**Selection of a crystal from crystals of space group I-4 that contain selenium by its elastic constant C33**

An elastic constant C33 of 54.2 GPa, with a tolerance of 5.0 GPa, is to be found among 10 crystals of space group I-4 that contain selenium. Each candidate is calculated separately with PBEsol in GPAW. From earlier calculations, mean nearest-neighbour distance is available for every candidate and is given in the table below.

| candidate | mean nearest-neighbour distance (Å) |
|---|---|
| ZnGaInSe4 | 2.464 |
| CdCuAgSiSe4 | 2.399 |
| CaGa2Se4 | 2.493 |
| In4SeC2S | 2.289 |
| Al4SeC2S | 2.082 |
| GaCu2BSe4 | 2.202 |
| LiZnPSe4 | 2.300 |
| ZrSnSe4 | 2.537 |
| HgAl2Se4 | 2.445 |
| Ga4SeC2S | 2.120 |

The choice was guided by a trend seen in earlier results for crystals of space group I-4 that contain selenium: a larger mean nearest-neighbour distance mostly comes with a lower elastic constant C33. The search begins with ZrSnSe4. Its elastic constant C33 comes out as 27.5 GPa. Too low a value is obtained, so the search moves to a smaller mean nearest-neighbour distance. HgAl2Se4, at 2.445 Å, gives 53.4 GPa. This crystal is thus the one that was sought, found after two runs.